At which biaxial strain in the (0001) plane does SrHfO3 (R-3) reach a band gap of 4.77 eV, within 0.02 eV? We settle this with AM05 calculations done in VASP 6.6.1. The crystal structures were relaxed beforehand with r2SCAN, a different method from the one used for these values. Only the settings -1, 0, +1 and +2 % are available for runs.

The first run, at 0 %, gives 4.70 eV. This is too low. A single run says nothing about which way the value moves, so we tried +1 % as well and got 4.60 eV. From a linear estimate through the last two points, the target lies near −0.7 %. We ran the closest available setting, −1 %, and obtained 4.78 eV. The run at −1 %, giving 4.78 eV, meets the target of 4.77 eV. It took three runs.